We want the biaxial strain in the (110) plane at which the mean nearest-neighbour distance of SnSe (rock salt) comes to 3.0565 Å, give or take 0.0020 Å, and we are finding it with PBE in SIESTA. Runs are only possible at -2.4, -1.2, 0, +1.2 and +2.4 %.

Starting from 0 %, we get 3.0500 Å.

Our current value is too low, and stretching a crystal usually moves its atoms apart. That tells us which side to search, so the next setting was +1.2 %, giving 3.0553 Å.

That is within the tolerance, so the search ends here after two runs.